# Screening of crystals of three elements for minimum direct gap

The objective is to find, among 13 crystals of three elements, a crystal whose minimum direct gap is 2.477 eV within 0.060 eV. Each candidate is calculated separately with revPBE in ABINIT. For each candidate, the formation energy is already known from previous calculations and is listed below.

| candidate | structure | formation energy (eV/atom) |
|---|---|---|
| CaTiO3 | cubic perovskite | -2.92 |
| HfGeO4 | P-4m2 | -2.13 |
| TiGeO3 | cubic perovskite | -1.84 |
| ZrHfO4 | P-4m2 | -3.23 |
| HfTiO4 | P-4m2 | -2.96 |
| CaPbSe2 | P4/mmm | -1.24 |
| SiGe5N8 | F-43m | 0.09 |
| BaTiO3 | cubic perovskite | -2.92 |
| CaPbTe2 | P4/mmm | -1.03 |
| Hf5SiN8 | F-43m | -1.28 |
| B2PN | R3m | -0.18 |
| ZnSiN2 | R3m | -0.34 |
| CaPbS2 | P4/mmm | -1.28 |

The selection relies on a trend seen in earlier results for crystals of three elements: those with a higher formation energy mostly have a smaller minimum direct gap.

The search begins with CaPbS2. Its minimum direct gap is calculated as 0.902 eV. Since the result falls short of the target, the next candidate should have a lower formation energy. This is HfTiO4 (-2.96 eV/atom), which gives 2.477 eV. This is the crystal in question, and no further candidates are examined.